Setting the in-plane stress of TaSiC2 (P3m1) by varying the biaxial strain in the (0001) plane

We search for the biaxial strain in the (0001) plane at which the in-plane stress of TaSiC2 (P3m1) equals −3.108 GPa within 0.400 GPa, using PBE in VASP. Runs can only be done at -1, -0.5, +0.5 and +1 %. Nothing in between is available.

A first run at +0.5 % gives a value of 1.997 GPa.

We know that more stretching needs more tensile stress. With the value so far too high, the next setting to try is −1 %. It gives −4.256 GPa.

Joining the last two results by a straight line gives about −0.72 % for the target. At −0.5 %, the nearest setting, the result is −2.086 GPa.

The target lies between the results for −1 % and −0.5 %, two neighbouring settings, but neither result is within the tolerance. The closest is −0.5 %, with −2.086 GPa. A straight line between the two results reaches −3.108 GPa at about −0.74 %.